We want the minimum direct gap of Se2C (rutile) to equal 1.509 eV, within 0.040 eV. The setting we vary is the pressure. Each run is an r2SCAN+rVV10 calculation in the unnamed plane-wave code. Keep in mind that only a few settings are available. They are 0, 1.5, 3, 4.5 and 6 GPa.

The first run is at 0 GPa. It gives 2.406 eV. The first run sat at one end of the range of settings, and its result came out too high. That leaves settings on one side only. The next run, at 1.5 GPa, gives 2.003 eV. A straight line through the two latest points crosses the target at roughly 3.3 GPa. So we go to 3 GPa, the nearest setting. This gives 1.803 eV. The last two runs define a straight line. That line hits the target near 5.2 GPa. We run at 4.5 GPa, the nearest setting, and obtain 1.665 eV. From the last two runs, a linear estimate gives about 6.2 GPa. The nearest available setting is 6 GPa. It yields 1.528 eV. The result is close enough to the target of 1.509 eV. We can stop the search now.